At which biaxial strain in the (001) plane does the density of HfTiO4 (I-4m2) reach 6.486 g/cm³, within 0.004 g/cm³? PBEsol calculations in VASP answer this. Calculations are available only at the following settings: -2.4, -1.6, -0.8 and 0 %.

The search begins at 0 %, with a result of 6.396 g/cm³. It is known that stretching a crystal usually lowers its density. As the value is too low, the search moves to -1.6 % and obtains 6.457 g/cm³. By a linear estimate, the target lies at about -2.36 %. The next run uses the nearest available setting, -2.4 %, and gives 6.486 g/cm³. The value falls inside the tolerance around the target, 6.486 g/cm³, and the search ends.